Finding the biaxial strain in the (10-10) plane at which ScGaIn2O6 (R3) reaches a target band gap

The task is to bring the band gap of ScGaIn2O6 (R3) to 2.228 eV, within 0.020 eV, by changing the biaxial strain in the (10-10) plane. Each run is an RPBE calculation in SIESTA 5.4.2. The crystal structures were relaxed beforehand with PBEsol. The available settings are -3, -1.5, 0, +1.5 and +3 %. Runs at any other setting are not possible.

We start at 0 %. The result is 2.530 eV. The result is too high, and one run cannot tell us which way to move. At +3 % we get 2.215 eV. This meets the target. The search is over after two runs. An interpolation between the runs puts exactly 2.228 eV at about +2.88 %.